The question here is what biaxial strain in the (111) plane brings the minimum direct gap of KTaO3 (cubic perovskite) to 3.105 eV, within 0.020 eV. Runs with r2SCAN in VASP 6.6.1 are used to find it. The data set contains runs for 0, +0.8, +1.6 and +2.4 %, and for no other settings.

The first setting tried is 0 %, and the result is 3.239 eV. The first run used a setting at one end of the available range, and its value came out too high. Only settings on one side of it remain, so the next run uses +1.6 %. It gives 3.052 eV.

A linear estimate from the last two runs gives about +1.15 %. The next run is therefore at +0.8 %, the nearest available setting, and the result is 3.146 eV. No setting meets the tolerance. The target of 3.105 eV lies between the results for +0.8 % and +1.6 %, which are neighbouring settings, but neither result is close enough. The closest is +0.8 %, with 3.146 eV. A straight line between the two results reaches 3.105 eV at about +1.15 %.